Problem: find the pressure for which the lattice parameter c of Pb2TeSe (R-3m) is 21.54 Å, within 0.01 Å. Method: calculations with PBEsol, carried out in Quantum ESPRESSO. We are restricted to runs at 0, 0.5, 1 and 2 GPa.

A first run is made at 0.5 GPa, and it gives 21.61 Å. The value so far is too high. Since pressure usually shortens the lattice parameters, the next setting to try is 2 GPa, which gives 21.40 Å. A straight line through the last two runs reaches the target at about 1.00 GPa. The nearest available setting is 1 GPa, which gives 21.54 Å. The search is therefore complete after three runs, with the result within the tolerance.